The density of states near the Fermi level is to be 0.25 states/eV per atom, within 0.01 states/eV per atom, for one of 8 crystals of the CdI2 type. Candidates are calculated singly with PBEsol, using FLEUR. Before these calculations, the structures were relaxed with r2SCAN.

The mean atomic mass, already known for each candidate, is listed below.

```
candidate  mean atomic mass (u)
BaSi2                      64.5
Al2In                      56.3
Ag2F                       78.2
BaGe2                      94.2
AgAu2                     167.3
Ta2C                      124.6
Nb2C                       65.9
V2C                        38.0
```

Earlier results for crystals of the CdI2 type show that those with a higher mean atomic mass mostly have a lower density of states near the Fermi level. This guides the choice. The first candidate is Nb2C. Its density of states near the Fermi level comes out at 0.46 states/eV per atom. The result is too high, so a crystal with a higher mean atomic mass comes next: Ta2C, with a mean atomic mass of 124.6 u. It gives 0.25 states/eV per atom. That matches the target within the tolerance, and the search is complete after two runs.